**Search over thickness of a film with (110) faces for a given electron affinity in HfSiO4 (I4_1/amd)**

The aim is to find the thickness of a film with (110) faces at which the electron affinity of HfSiO4 (I4_1/amd) comes to 3.61 eV, within 0.03 eV, using PBEsol calculations in GPAW. Calculations can be carried out only at the following settings: 4.6, 7, 9.3 and 11.6 Å.

The search starts at 4.6 Å, which gives 3.85 eV.

With the first run at the end of the available range and its result too high, all remaining candidates lie on one side. 9.3 Å is tried next and gives 3.44 eV.

Since the results at 4.6 Å and 9.3 Å bracket the target, 7 Å is tried next and gives 3.59 eV.

The search is complete, since this value is within the tolerance.